Among 9 crystals of space group P4/mmm that contain silicon, the target is a transverse speed of sound of 2.97 km/s to within 0.04 km/s. Calculations use PET-OMat-S in UPET and treat one candidate at a time.

Known values of mean atomic mass for all candidates:

| candidate | mean atomic mass (u) |
|---|---|
| FeNiSi4 | 37.81 |
| Zn4Ni5Si | 58.31 |
| NbPtSi2 | 86.04 |
| Ta2SiN | 101.00 |
| HfCo2Si | 81.11 |
| Ni2HgSi | 86.52 |
| NiRuSi2 | 53.98 |
| ZrHfSiC | 77.45 |
| CoRuSi4 | 45.39 |

For crystals of space group P4/mmm that contain silicon, earlier results indicate that the transverse speed of sound is mostly lower where the mean atomic mass is higher. The choice of candidates follows this trend. Candidate 1, Zn4Ni5Si, yields 2.63 km/s. Below target, so the search moves to FeNiSi4, with a lower mean atomic mass (37.81 u), and obtains 2.98 km/s. This value matches the target of 2.97 km/s within the tolerance, so the search ends with this crystal.